This memo describes a search among 9 crystals that contain indium for one with an elastic constant C13 of 64 GPa, within 4 GPa. Candidates are calculated one by one with PET-OMat-S in UPET 0.3.1.

The candidates and their volume per atom, as obtained in earlier calculations, are listed in the table below.

| candidate | volume per atom (Å³) |
|---|---|
| Ga2InAs3 (P6_3mc) | 25.77 |
| Sc5In2N7 (I4/mmm) | 11.99 |
| MnInPt (P6_3/mmc) | 17.55 |
| AlInS3 (R3c) | 19.93 |
| Mn4AlInC2 (P-6m2) | 11.84 |
| InNi2Cu (I4/mmm) | 13.29 |
| In2HgS4 (I-4) | 27.15 |
| Mn3Ga2InNi6 (P-3m1) | 12.68 |
| InBAsN (P3m1) | 15.27 |

Within crystals that contain indium, earlier results show a lower elastic constant C13 for most of those with a larger volume per atom. This serves as a guide in choosing among the candidates.

The first candidate is In2HgS4, whose elastic constant C13 comes out as 22 GPa. With the result too low, a candidate with a smaller volume per atom is selected, namely MnInPt at 17.55 Å³. It yields 56 GPa. From a straight line through the previous two results, the target should lie at a volume per atom of about 15.29 Å³. The nearest remaining crystal, InBAsN at 15.27 Å³, gives 62 GPa. This is the crystal that was sought, and the search ends.